# Adjusting strain along [0001] under uniaxial stress to reach a target minimum direct gap in MgZnO2 (R-3m)

Target for this series: a minimum direct gap of 5.13 eV for MgZnO2 (R-3m), within 0.02 eV, by adjusting the strain along [0001] under uniaxial stress. Calculations are done with PBE0@PBE in GPAW. The crystal structures were relaxed beforehand with PBE. It should be recorded that runs were possible at 0, +1.5, +3 and +4.5 % and at no other settings.

Starting at 0 %, the calculation yielded 5.25 eV. Because the first run was made at the extreme setting and its result was too high, the search can proceed in one direction only. The run at +3 % followed and gave 4.99 eV. A straight line through the last two runs reaches the target at about +1.4 %. The nearest available setting, +1.5 %, gave 5.12 eV. The target is thus met within the tolerance, and the search concludes.